The task is to find which of 13 crystals of two elements has a shear modulus of 176.3 GPa, within 6.0 GPa. The shear modulus is calculated one candidate at a time with revPBE in SIESTA.

Previous calculations provide the volume per atom of all candidates, as follows:

| candidate | structure | volume per atom (Å³) |
|---|---|---|
| LaBi | rock salt | 37.82 |
| HgO | wurtzite | 18.75 |
| MnPt3 | Cu3Au type | 15.41 |
| NbW | Cmmm | 17.18 |
| NbRh3 | Cu3Au type | 14.95 |
| TaC | NiAs type | 11.91 |
| BaSr3 | Fm-3m | 54.53 |
| ZrC | rock salt | 13.21 |
| WO3 | P6/mmm | 15.53 |
| CoSi2 | fluorite | 13.05 |
| WMo | Cmmm | 16.16 |
| Al2Pt | P4/mmm | 18.10 |
| Li3Au | Cu3Au type | 16.00 |

For crystals of two elements, earlier results suggest a trend: the volume per atom and the shear modulus tend to move in opposite directions, so those with a larger volume per atom mostly have a lower shear modulus. This guides which one to pick.

1. I started with WMo, which gives 131.0 GPa.
2. The result is below the target. I therefore moved to a crystal with a smaller volume per atom, namely TaC (11.91 Å³), which gives 176.5 GPa.

This is close enough to the target of 176.3 GPa, so the search ends here, after two runs.